## Strain along [1-100] under uniaxial stress needed for SiC (wurtzite) to reach a target minimum direct gap

For SiC (wurtzite), the strain along [1-100] under uniaxial stress was sought at which the minimum direct gap equalled 5.44 eV to within 0.01 eV. All runs used GLLB-SC in GPAW 26.7.0. The geometries used were taken from prior relaxations with PBE. The calculations could be set up at -3, -2, -1 and 0 % and at no other settings.

Run one was done at 0 % and gave 5.48 eV.

The search started from an end setting, where the value was found to be too high. This left settings on one side only. −2 % followed and yielded 5.40 eV.

A straight line through the last two runs reached the target at about −1.0 %. The nearest available setting was −1 %, which gave 5.44 eV.

This satisfied the target value, 5.44 eV, within the tolerance. The search was stopped after three runs.

All runs from the steps above were collected in the table below, earliest first.

| strain (%) | minimum direct gap (eV) |
|---|---|
| 0 | 5.48 |
| −2 | 5.40 |
| −1 | 5.44 |